The task was to set the pressure so that Ru (hcp) had a shear modulus of 204.50 GPa, within 1.00 GPa. Calculations with PET-OMAD-S in UPET answered it. We could run the calculations at 0, 3, 6 and 9 GPa and at no other settings.

The search began at 0 GPa, which gave 191.74 GPa.
The first run had used the setting at one end of the range. Its result was too low. Only settings on one side were left. The next was 6 GPa. It gave 204.11 GPa.
The target was 204.50 GPa, and this result fell within the tolerance. The search ended.